For CaMgF4 (P4/mmm), we search for the biaxial strain in the (100) plane that brings the in-plane stress to −1.4 GPa. A result within 0.3 GPa counts as a match. The method is PBE, and the program is VASP 6.6.1. The runs are limited to -2, -1, +1 and +2 %.

At +1 %, the first run gives 1.4 GPa. The result was too high, so the setting had to change. From physics, more stretching needs more tensile stress. This points to −2 %, which gave −3.2 GPa. A straight line through the last two runs reaches the target at about −0.8 %. The nearest setting we can use is −1 %. It gives −1.5 GPa. This is within the tolerance of the target, so the search ends.